Which of 12 crystals that contain carbon has a formation energy of -0.193 eV/atom, within 0.040 eV/atom? Candidates are calculated one at a time with MACE-MPA-0 in MACE. The following table gives the mean nearest-neighbour distance of every candidate. These values come from earlier calculations.

| candidate | structure | mean nearest-neighbour distance (Å) |
|---|---|---|
| TaVMoC3 | P3m1 | 2.141 |
| TaWSiC | R3m | 2.249 |
| Si3GeSnC3 | Pmm2 | 1.984 |
| ZrTaPC | P4/mmm | 2.436 |
| TaNb3CN3 | R3m | 2.199 |
| TaNb2CN2 | P3m1 | 2.238 |
| V4InC3 | P6_3/mmc | 2.147 |
| Hf3C2 | R-3m | 2.264 |
| ZrMoC2 | P4/mmm | 2.265 |
| V3WC4 | Pm-3m | 2.111 |
| BC2N | Pmm2 | 1.559 |
| CoBC | P-6m2 | 1.824 |

Earlier results for crystals that contain carbon show that those with a larger mean nearest-neighbour distance mostly have a lower formation energy. This was used to guide the choice.

For the first candidate, Hf3C2, the result is -0.857 eV/atom.

The value is below the target, and CoBC, with a smaller mean nearest-neighbour distance of 1.824 Å, is tried next. It gives 0.268 eV/atom.

From the last two results, a linear estimate gives roughly 2.004 Å for the mean nearest-neighbour distance. The candidate left that comes nearest is Si3GeSnC3 (1.984 Å). It gives 0.203 eV/atom.

The value is above the target, and TaWSiC, with a larger mean nearest-neighbour distance of 2.249 Å, is tried next. It gives -0.170 eV/atom.

The search ends here, as this crystal fits the target. In total, four runs were made.